For Al4Se3S (P3m1) I look for the biaxial strain in the (0001) plane that brings the band gap to 1.08 eV, give or take 0.01 eV, using LDA (VWN) in FLEUR. Before these calculations I had relaxed all crystal structures with PBE+D3(BJ). The settings available to me are -0.8, 0, +0.8 and +1.6 %, and no others.

Starting point: 0 %, giving 1.14 eV.
Too high, and the direction is unknown after one run. Second run at +0.8 %: 1.08 eV.
Close enough to 1.08 eV. I stop the search after two runs.